### Tuning the ionisation energy of WSe2 (P6_3/mmc) by number of layers

At which number of layers does the ionisation energy of WSe2 (P6_3/mmc) reach 5.192 eV, within 0.020 eV? Calculations with vdW-DF-C09 in SIESTA answer this. Before these calculations, all structures had been relaxed with rev-vdW-DF2. The available settings are limited to 1, 2, 3 and 5 layers.

The search starts at 5 layers, which gives 5.154 eV.
An end-of-range setting was used first. Its value was too low, and only one direction was left open. The next run, at 2 layers, gave 5.302 eV.
The target lies between the results at 2 layers and 5 layers, so the next run is at 3 layers. It gives 5.206 eV.
This meets the target of 5.192 eV within the tolerance, and the search stops after three runs.